We seek the share of S replaced by Se that brings the lattice parameter a of CuAg2C3S3N3 (Cm) to 7.21 Å. The tolerance is 0.02 Å. Calculations use PBEsol in VASP. Calculations are available only at 0, 33.3, 66.7 and 100 %.

We start at 100 %. This gives 7.38 Å.

The search began at an end of the available settings. That result exceeds the target. The next candidate is 66.7 %, on the only side left. It yields 7.22 Å. The target is reached within the tolerance. In total, two runs were made.